## Search among crystals that contain gallium for a specified formation energy

Using VASP with HSE06, the formation energy is calculated for candidates from 13 crystals that contain gallium, one at a time, until one reaches -0.898 eV/atom within 0.040 eV/atom. The volume per atom of each candidate is known from earlier calculations and is listed below.

| candidate | volume per atom (Å³) |
|---|---|
| GaAgO2 (P6_3/mmc) | 12.1 |
| Al3Ga2InAs6 (P3m1) | 23.7 |
| Al3Ga2InP6 (P3m1) | 21.2 |
| AlGa3Ru2 (C2) | 13.9 |
| Ga4Si2SeS (I-4) | 22.5 |
| YGaN2 (R-3m) | 11.8 |
| La2AlGaO6 (R-3) | 11.3 |
| Ga2CdSnAs4 (I-42m) | 25.5 |
| LiGaHg2Te4 (I-4) | 32.3 |
| Al8Ga2SbAs5P4 (C2) | 22.3 |
| AlGaAg2Se4 (I-4) | 24.9 |
| GaInAsP (I-4m2) | 24.3 |
| Mg4GaInAg2S8 (Amm2) | 22.9 |

Earlier results for crystals that contain gallium show that those with a larger volume per atom mostly have a higher formation energy, and this guides the choice of candidates.

1. The search starts with Al3Ga2InP6, which gives -0.563 eV/atom.
2. With the value above the target, a candidate with a smaller volume per atom is needed, and AlGa3Ru2 (13.9 Å³) gives -0.646 eV/atom.
3. This is too high, so a crystal with a smaller volume per atom comes next: YGaN2, whose volume per atom is 11.8 Å³. It gives -0.887 eV/atom.

With this the search is complete after three runs: this is the crystal required.